One candidate at a time, the minimum direct gap of 10 crystals that contain chlorine is calculated with G0W0@PBE in ABINIT until one comes to 9.11 eV within 0.20 eV. All structures were relaxed with PBE before these calculations.

The table gives the known mean atomic mass for every candidate.

```
candidate,mean atomic mass (u)
LaClO (P4/nmm),63.5
NaCl (rock salt),29.2
RbBa2PCl2 (P-6m2),77.0
CsPbBrCl2 (P4/mmm),98.2
RbCl (CsCl type),60.5
KCl (CsCl type),37.3
LiCl (rock salt),21.2
In2BrCl (P4/mmm),86.2
YH2Cl (P6/mmm),31.6
CaCl2 (fluorite),37.0
```

Among crystals that contain chlorine, a higher mean atomic mass has mostly gone with a smaller minimum direct gap in earlier results. The choice follows this.

Candidate one is LaClO: 6.59 eV. That is too low. The next candidate has a lower mean atomic mass: KCl (37.3 u), which gives 7.85 eV. Too low, so the search moves to a lower mean atomic mass and takes NaCl, with 29.2 u. The result is 7.98 eV. The result falls short, so a lower mean atomic mass is tried: LiCl, at 21.2 u, gives 9.01 eV. The search ends with this crystal, which meets the target after four runs.